Among 9 crystals that contain nitrogen, one with a density of 4.0 g/cm³, within 0.1 g/cm³, was sought. Candidates were calculated one after another with PET-OMAD-S+D3(BJ) in UPET 0.3.1. For all candidates, the mean atomic mass was known beforehand:

\begin{tabular}{lrr}
\hline
candidate & structure & mean atomic mass (u) \\
\hline
InAlN2 & Cm & 42.45 \\
Al3In5P4N4 & P3m1 & 52.19 \\
Si5GeN8 & I-4 & 23.22 \\
ZrSi5N8 & Pm & 24.55 \\
YAlGa2N4 & Pm & 38.92 \\
ScInN2 & P3m1 & 46.95 \\
ScGaN2 & P3m1 & 35.67 \\
MgSnN2 & I-42d & 42.76 \\
Sc2Al3GaN6 & P3m1 & 27.05 \\
\hline
\end{tabular}

Earlier results for crystals that contain nitrogen showed that those with a higher mean atomic mass mostly had a higher density. This trend guided the choice of candidates.

1. For Sc2Al3GaN6, the first candidate, the result was 4.9 g/cm³.
2. Above target, so the search moved to a lower mean atomic mass: Si5GeN8 (23.22 u) gave 4.0 g/cm³.

This was the crystal sought, and the search for 4.0 g/cm³ ended after two runs.